### Selecting crystals that contain tellurium by density

This entry searches 12 crystals that contain tellurium for a density of 5.779 g/cm³ within 0.100 g/cm³. Each candidate is calculated in turn with PBEsol in Quantum ESPRESSO.

Each candidate with its known mean atomic mass:

| candidate | structure | mean atomic mass (u) |
|---|---|---|
| AlInTe2 | I4/mcm | 99.25 |
| HgZnTe2 | P4/mmm | 130.29 |
| Hg2TeS | P-4m2 | 140.21 |
| MnHgTe2 | P-4m2 | 127.68 |
| AlTe | rock salt | 77.29 |
| Ba4GeTe4Se | R3m | 121.13 |
| ZnBeTeSe | P3m1 | 70.24 |
| TaNbTe4Se4 | P2 | 110.01 |
| ZnCd3Te4 | Pm | 114.13 |
| HgZnTe2 | R3m | 130.29 |
| Ga3CuAsPTe2 | I2_12_12_1 | 79.23 |
| Mn2ZnCdTe4 | Cm | 99.76 |

Earlier results for crystals that contain tellurium show that those with a higher mean atomic mass mostly have a higher density. This trend guides the choice of candidates, and it applies only to crystals that contain tellurium.

1. The search begins with ZnBeTeSe, whose density comes out at 5.268 g/cm³.
2. Below target, so a higher mean atomic mass is needed. Ga3CuAsPTe2, at 79.23 u, gives 5.485 g/cm³.
3. Drawing a straight line through the last two results gives a mean atomic mass near 91.41 u. AlInTe2, with 99.25 u, is the closest left and gives 5.715 g/cm³.

The search stops here, since this crystal meets the target. Total: three runs.